### Finding the biaxial strain in the (010) plane that gives Cu3PtSn4 (P2/m) a chosen mean nearest-neighbour distance

For Cu3PtSn4 (P2/m), the task is to find the biaxial strain in the (010) plane at which the mean nearest-neighbour distance equals 2.647 Å to within 0.003 Å. The runs below are PET-OMat-S calculations done in UPET. Keep in mind that the settings are fixed in advance. Only -2, -1, 0, +1 and +2 % can be used.

We start at 0 %. This gives 2.653 Å. We know that stretching a crystal usually moves its atoms apart. With the current value too high, this points to -2 % as the next setting, which gives 2.622 Å.

One result at -2 % and one at 0 % enclose the target. The next step is -1 %, between them, with a result of 2.638 Å. Here the search stops without success. The results for the neighbouring settings -1 % and 0 % fall on opposite sides of 2.647 Å, and both miss the tolerance. The closer one is 0 %, at 2.653 Å. A straight-line estimate between them gives about -0.4 %.

The runs discussed above are gathered in the following table, listed in the order they were carried out.

```
strain (%)  mean nearest-neighbour distance (Å)
0                                         2.653
-2                                        2.622
-1                                        2.638
```